SiGeO4 (Cmmm) and the strain along [010] under uniaxial stress needed for a target density

This search asks which strain along [010] under uniaxial stress gives SiGeO4 (Cmmm) a density of 5.157 g/cm³, to within 0.007 g/cm³. Each step is a PBEsol calculation in VASP. Only the settings 0, +1, +2 and +3 % are available for calculation.

We start at 0 % and obtain 5.286 g/cm³. The current value is too high. It is known that stretching a crystal usually lowers its density, so the search shifts to +2 % and finds 5.199 g/cm³. A straight line through the last two runs reaches the target at about +3.0 %. The nearest available setting is +3 %, and it gives 5.155 g/cm³. This result lies close enough to the target of 5.157 g/cm³, and the search ends after three runs.